## Films that contain selenium screened for a target electron affinity

Task: among 10 films that contain selenium, find one with an electron affinity of 4.28 eV ± 0.07 eV. Candidates are calculated one by one with PBE in VASP 6.6.1.

The table below lists the band gap for each candidate, as obtained in earlier calculations.

| candidate | crystal structure | film | band gap (eV) |
|---|---|---|---|
| Mg5Te3Se2(100) | C2/m | 9.2 Å | 1.518 |
| Cd5Te3Se2(010) | Cm | 4.6 Å | 1.913 |
| Pb5Se2S3(100) | Imm2 | 6.4 Å | 0.717 |
| Mg3SnPb2Se6(010) | C2/m | 18.5 Å | 0.409 |
| ZnGeSeC(11-20) | R3m | 7.1 Å | 0.645 |
| Ga4Se5S(010) | – | 12 Å, S at the surface | 1.280 |
| Sn4PbSe5(100) | I4/mmm | 8.6 Å | 0.834 |
| NaGaSe2(101) | I4/mcm | 4.9 Å | 1.954 |
| Zn2Hg3Te4Se(010) | Cm | 4.5 Å | 1.536 |
| RbLuSe2(11-20) | R-3m | 4.2 Å | 2.506 |

Previous results show that, for films that contain selenium, the band gaps and electron affinities mostly move in opposite directions: a larger band gap goes with a smaller electron affinity. The choice was made accordingly. First run, Cd5Te3Se2(010): electron affinity 3.64 eV. To raise the value, Ga4Se5S(010) is calculated (band gap 1.280 eV, smaller): 4.23 eV. This result meets the target of 4.28 eV, so the crystal sought has been found, after two runs.